## A target ionisation energy among films with (110) faces

Among 10 films with (110) faces, the search looks for one with an ionisation energy of 8.0 eV, within 0.1 eV. Each candidate is calculated separately with PBE in Quantum ESPRESSO. Earlier calculations give the band gap of each candidate, listed below.

| candidate | crystal structure | film | band gap (eV) |
|---|---|---|---|
| Cs2GeF6(110) | Fm-3m | 6.5 Å | 5.98 |
| HgSe(110) | zinc blende | 4.4 Å | 1.09 |
| MgSnP2(110) | I-42d | 6.3 Å | 0.66 |
| GaCuS2(110) | I-42d | 9.5 Å | 1.20 |
| NaCl(110) | rock salt | 4.0 Å | 4.50 |
| Ge2N2O(110) | Imm2 | 11.8 Å | 1.69 |
| Cs2PbCl6(110) | Fm-3m | 7.6 Å | 1.63 |
| LiCdAs(110) | half-Heusler | 4.5 Å | 0.98 |
| SiC(110) | zinc blende | 13.9 Å, H-capped | 1.69 |
| Lu2Si2O7(110) | C2/m | 5.3 Å | 3.66 |

In films with (110) faces, the ionisation energy is mostly higher when the band gap is larger, as earlier results show. The search uses this trend to pick candidates.

The first run, for Lu2Si2O7(110), yields an ionisation energy of 6.4 eV.

The result lies below the target. Next is Cs2GeF6(110), whose band gap of 5.98 eV is larger, and the calculation gives 8.0 eV.

This crystal is the one that was looked for, and the search ends after two runs.